## Screening crystals of space group Cm by band gap

Which of 12 crystals of space group Cm has a band gap of 0.53 eV, within 0.07 eV? We calculate the band gap for one candidate at a time with HSE06@PBE in GPAW. Before these calculations, each structure was relaxed with PBE. We already have the mean atomic mass for all candidates. The table lists it.

```
candidate      mean atomic mass (u)
Al2Ga5InN8                       39
AlIn3B2P6                        48
Al8GaInSb10                      81
Zn2Cd2HgSe3S2                    86
Al4Ga3As6P                       57
ZnCd3Se4                         90
Zn4CdTe2Se2S                     82
Mg3CdO4                          31
AlGa3In2P6                       54
Al4GaSbP4                        42
MgSn3PbTe2Se3                   108
Al5InAs6                         58
```

A guide for crystals of space group Cm: when the mean atomic mass is higher, the band gap is mostly smaller. Earlier results show this.

Al5InAs6 is tried first. Its band gap is 1.92 eV. That is too high. So we take a crystal with a higher mean atomic mass: MgSn3PbTe2Se3, at 108 u. It gives 0.56 eV. This crystal fits. No further candidate is needed.